We seek, among 16 point defects in crystals that contain titanium, one whose change in volume per atom is 1.60 % within 0.20 %, calculating the change in volume per atom of one candidate at a time with rev-vdW-DF2 in VASP 6.6.1. The table lists the distance to the site's neighbours of each candidate as obtained in earlier calculations.

| candidate | crystal structure | defect | mean distance to neighbours (Å) |
|---|---|---|---|
| TiPtSe2S2 | P-3m1 | P-doped, cell of 24 atoms | 2.48 |
| TiBrO | Pmmn | 12.5% Te | 2.64 |
| TiPbSe3 | R3m | 25% Nb | 2.64 |
| TiCl3 | P6_3/mcm | 25% Zr | 2.51 |
| ZrTiSeS3 | P3m1 | Lu-doped, cell of 24 atoms | 2.61 |
| Ti | P6/mmm | 5.56% Sc | 2.89 |
| HfTiS4 | P-3m1 | Sc-doped, cell of 24 atoms | 2.54 |
| Ti2TeSe2S | P3m1 | Nb-doped, cell of 24 atoms | 2.69 |
| TiPtTe2Se2 | P-3m1 | Bi-doped, cell of 24 atoms | 2.97 |
| ZrTi2S6 | P-3m1 | 16.7% Br | 2.76 |
| TiMoTe2S2 | P-6m2 | 11.1% Bi | 2.75 |
| ZrTiTeSe3 | Pm | Al-doped, cell of 24 atoms | 2.64 |
| TiPtS4 | P-3m1 | N-doped, cell of 24 atoms | 1.94 |
| TiSnSe2S2 | P3m1 | Cl-doped, cell of 24 atoms | 2.76 |
| TiMo3Te5Se3 | P3m1 | As-doped, cell of 36 atoms | 2.55 |
| TiS3 | P2_1/m | Sc-doped, cell of 32 atoms | 2.62 |

In earlier results for point defects in crystals that contain titanium, the change in volume per atom is mostly larger where the distance to the site's neighbours is larger. This is used to select among the candidates.

For Lu-doped ZrTiSeS3, the first candidate, the change in volume per atom is 0.18 %. Below the target, so the choice moves to a larger distance to the site's neighbours. Cl-doped TiSnSe2S2 (2.76 Å) gives 0.81 %. The linear estimate for the distance to the site's neighbours is about 2.95 Å, and of the remaining candidates Bi-doped TiPtTe2Se2 comes nearest, with 2.97 Å. It gives 5.03 %. Too high, so a crystal with a smaller distance to the site's neighbours is next: Ti with 5.56% Sc, with distance to the site's neighbours 2.89 Å. It gives 1.62 %. The target is 1.60 %, and this crystal meets it. Total: four runs.